Among 13 crystals of space group R3m, the aim is a longitudinal speed of sound of 4.903 km/s within 0.200 km/s. Candidates are calculated one after another with PET-OMAD-S in UPET 0.3.1. For each candidate, the table gives the known mean atomic mass.

| candidate | mean atomic mass (u) |
|---|---|
| In2AsP | 83.88 |
| BaSiGe | 79.35 |
| Al5SbAsP3 | 42.45 |
| Ga5SbAsP3 | 63.82 |
| InBSbP | 69.59 |
| B5SbAsP3 | 34.37 |
| Al3Ga2AsP4 | 41.92 |
| NbVC2 | 41.97 |
| Ti2TaNbN4 | 53.20 |
| Ga4CdBi4S | 125.93 |
| CuRh2N2Cl2 | 52.61 |
| In5As3P2 | 86.08 |
| Ge4Te3Se | 94.04 |

Guiding the choice is a trend seen in earlier results for crystals of space group R3m: a higher mean atomic mass mostly goes with a lower longitudinal speed of sound.

The search begins with BaSiGe, which gives 4.219 km/s.

Too low. Moving to a lower mean atomic mass, the next choice is InBSbP (69.59 u), which yields 4.927 km/s.

With this crystal found, the search is complete after two runs.